# Choosing the pressure to tune the change in volume per atom of W3Si5Ge (Fmm2)

Question: which pressure gives W3Si5Ge (Fmm2) a change in volume per atom of −5.9 %, to within 0.3 %? Runs with VASP at the PBE level settle it. Runs are available only at 4, 8, 12 and 16 GPa.

Starting at 12 GPa, we obtain −5.0 %.
The value is too high. With only one point, the direction is unclear, so we try 16 GPa, which gives −6.4 %.
Neither 12 GPa nor 16 GPa, which are neighbours among the available settings, gives a result within tolerance, although −5.9 % lies between the two. The nearest result is −6.4 %, from 16 GPa. Interpolating linearly gives about 14.6 GPa.